## Screening crystals that contain silicon for a specified effective electron mass

To find a crystal with an effective electron mass of 0.187 mₑ, within 0.020 mₑ, among 14 crystals that contain silicon, the candidates are calculated successively with LDA in CP2K 2026.2. The structures used here are those obtained from a previous relaxation with PBE.

The table below lists the band gap of each candidate, taken from earlier calculations.

| candidate | structure | band gap (eV) |
|---|---|---|
| Si3Ge3N8 | R3 | 2.93 |
| Si3Ge3N8 | C2 | 2.80 |
| SnSiO4 | Immm | 1.67 |
| Si3Ge3N8 | Cc | 3.39 |
| MgZnSi2N4 | P2_1 | 3.55 |
| In4SiGe3O14 | R-3m | 0.94 |
| TiSiO4 | Cmmm | 0.89 |
| Al4SiGeS10 | Pmn2_1 | 1.72 |
| Si3GeSn4O16 | Imm2 | 1.26 |
| SiGe3Sn4O16 | Imm2 | 0.72 |
| Mg4Ti2SiGeO12 | R3 | 3.16 |
| Mg2SiGeN4 | Pc | 3.23 |
| Si3GeSn2N8 | Pm | 1.93 |
| RbScSiO4 | P6_3 | 4.00 |

For crystals that contain silicon, earlier results suggest that a larger band gap usually accompanies a larger effective electron mass, and the candidates are chosen with this in mind.

1. The first calculation, for TiSiO4, gives an effective electron mass of 0.789 mₑ.
2. Since the value exceeds the target, the next candidate should have a smaller band gap. The choice falls on SiGe3Sn4O16 (0.72 eV), which gives 0.178 mₑ.

This crystal is therefore the one sought, and the search ends.